The aim is to find which of 11 crystals of space group Pmn2_1 has a shear modulus of 95.2 GPa, to within 3.0 GPa. The shear modulus is calculated with MACE-MPA-0+D3(BJ) in MACE, one candidate at a time.

Previous calculations give the mean nearest-neighbour distance for each of the candidates. These values are set out in the table that follows.

| candidate | mean nearest-neighbour distance (Å) |
|---|---|
| GaAlN2 | 1.91 |
| HfGeO4 | 1.95 |
| ScInO3 | 2.15 |
| InBN2 | 1.72 |
| GaAlSb2 | 2.65 |
| GaAlP2 | 2.36 |
| ScAlN2 | 1.94 |
| ScTiO3 | 2.07 |
| WMoTeS3 | 2.46 |
| AlHO2 | 1.36 |
| GaAlAs2 | 2.45 |

For crystals of space group Pmn2_1, previous results indicate that the mean nearest-neighbour distance and the shear modulus tend to move in opposite directions, a larger mean nearest-neighbour distance mostly accompanying a lower shear modulus. The next candidate is chosen with this in mind.

1. The first candidate is GaAlN2, with a shear modulus of 107.7 GPa.
2. Since the result exceeds the target, HfGeO4 is chosen next for its larger mean nearest-neighbour distance of 1.95 Å. Its value is 102.5 GPa.
3. Too high, so the search moves to a larger mean nearest-neighbour distance. ScTiO3, at 2.07 Å, yields 97.2 GPa.

The crystal sought has therefore been found, after three runs.